Calculations with PET-MAD-S 1.6 in UPET were made, one candidate at a time, to find which of 12 crystals that contain scandium reached a Debye temperature of 780 K, within 20 K.

Values of the volume per atom for all candidates came from earlier calculations and are shown below.

```
candidate    structure  volume per atom (Å³)
Sc4AlGa2BN8         P1                  10.8
Sc3CuRu2         P-3m1                  16.4
YScAlN3           C2/m                  11.6
Sc5InN6           Cmmm                  11.5
ScVH2             Pmmm                  10.3
Sc2AlN3         I4/mmm                  10.4
ScGaSb2           R-3m                  24.9
YSc4InN6          Cmmm                  12.2
Sc2AlIn3N6        P31m                  14.2
Sc4AlN5           R-3m                  10.6
Sc4InN5           I4/m                  11.6
Sc2AlGaN4          R3m                  10.0
```

In selecting candidates, I relied on the trend found earlier for crystals that contain scandium: those with a larger volume per atom mostly showed a lower Debye temperature.

The search began with Sc4InN5, which gave 754 K. As the result lay below the target, Sc5InN6 was taken next for its smaller volume per atom of 11.5 Å³, and it gave 785 K. This crystal met the target within the tolerance, which concluded the search after two runs.